The question addressed here is which pressure gives TaPt2Te6 (C2/m) a lattice parameter a of 20.3349 Å, to within 0.0100 Å. Runs are carried out with rev-vdW-DF2 in VASP. Calculations can be run only at the following settings: 0, 1.5, 3 and 4.5 GPa.

The search begins at 0 GPa, where the value is 20.6061 Å. It is known that pressure usually shortens the lattice parameters. With the present value too high, the search therefore moves to 3 GPa, which returns 20.4319 Å. The last two points, joined by a straight line, meet the target at around 4.7 GPa. Taking the nearest available setting, 4.5 GPa, the result is 20.3371 Å. This is within tolerance of the target, so the search ends here.